Shear strain between [001] and [010] as a route to a target band gap in YScInN3 (Cm)

The aim is to find the shear strain between [001] and [010] at which YScInN3 (Cm) has a band gap of 1.923 eV, within 0.004 eV. Each run is an mBJ calculation in VASP 6.6.1. The structures come from an earlier relaxation with r2SCAN. Only 0, +1.5, +3 and +4.5 % are possible as settings for the runs.

The search starts at +3 %. The result is 1.870 eV. The value is too low. With only one run the direction is unknown, so the next run is at +4.5 %. It gives 1.836 eV. Drawing a straight line through the last two results puts the target near +0.7 %. The next run is at 0 %, the nearest setting available, and gives 1.925 eV. This is within the tolerance, and the search ends after three runs.